Here the strain along [100] under uniaxial stress is varied until the density of AlIn2As3 (Pm) comes to 4.845 g/cm³, allowing 0.004 g/cm³ either way. Each run is a MACE-MPA-0 calculation in MACE. Only the following settings can be run: -2.4, -1.2, 0, +1.2 and +2.4 %.

A first run at 0 % comes out at 4.866 g/cm³. So far the result is too high, and because stretching a crystal usually lowers its density, the search moves to +1.2 %. That run gives 4.844 g/cm³. That is within tolerance of the target, so the search stops here. Interpolated between the calculated points, the setting for exactly 4.845 g/cm³ is roughly +1.15 %.